This search looked among 9 crystals that contain carbon for one with a mean nearest-neighbour distance of 2.18 Å, within 0.01 Å, calculating one candidate after another with vdW-DF-cx in SIESTA.

The table below lists the known mean atomic mass of each candidate.

```json
[
  {"candidate": "Nb2C", "structure": "Pnma", "mean atomic mass (u)": 65.94},
  {"candidate": "HfSiC2", "structure": "P3m1", "mean atomic mass (u)": 57.65},
  {"candidate": "YCBr", "structure": "C2/m", "mean atomic mass (u)": 60.27},
  {"candidate": "Si2GeC", "structure": "P-6m2", "mean atomic mass (u)": 35.20},
  {"candidate": "Si3Ge2C", "structure": "Cm", "mean atomic mass (u)": 40.25},
  {"candidate": "ZrHf2TiC2N2", "structure": "P3m1", "mean atomic mass (u)": 68.51},
  {"candidate": "GePb4C", "structure": "P3m1", "mean atomic mass (u)": 152.24},
  {"candidate": "MgCN2", "structure": "R-3m", "mean atomic mass (u)": 16.08},
  {"candidate": "HfTi2CN2", "structure": "I4/mmm", "mean atomic mass (u)": 52.37}
]
```

The choice was guided by earlier results for crystals that contain carbon, in which a higher mean atomic mass mostly went with a larger mean nearest-neighbour distance.

The first candidate was HfSiC2, with a mean nearest-neighbour distance of 1.96 Å.

Too low, so the search moved to a higher mean atomic mass, choosing Nb2C at 65.94 u. It gave 2.18 Å.

This was the crystal that was sought, and the search stopped after two runs.